To find the pressure giving HfSnO4 (P-4m2) a minimum direct gap of 3.06 eV (tolerance 0.02 eV), a series of r2SCAN calculations was carried out in GPAW. Results can only be obtained for 0, 3, 6, 9 and 12 GPa.

A first run at 0 GPa yields 2.82 eV. A value below the target from the first run, taken at an end of the range, leaves only one direction open. Next in that direction is 6 GPa, with a result of 2.99 eV. The last two runs, joined by a straight line, reach the target at approximately 8.5 GPa. The next run is therefore at 9 GPa, which gives 3.07 eV. The result is within the tolerance, and no further runs are needed.